Target band gap of Zn5Te2S3 (C2): scan over strain along [010] under uniaxial stress

At which strain along [010] under uniaxial stress does the band gap of Zn5Te2S3 (C2) come to 1.46 eV, within 0.01 eV? Runs with PBE+D3(BJ) in CP2K were made to find out. Before these calculations, the structures had been relaxed with PBEsol. Runs were possible only at the following settings: 0, +1, +2 and +3 %.

A first run at 0 % gave 1.55 eV.

With the first run already at the end of the available settings and its result too high, only one side was left to search. The run at +2 % followed and gave 1.49 eV.

From the last two runs, a linear estimate pointed to about +3.0 %. At +3 %, the nearest setting available, the result was 1.46 eV.

The value lay within the tolerance, which ended the search.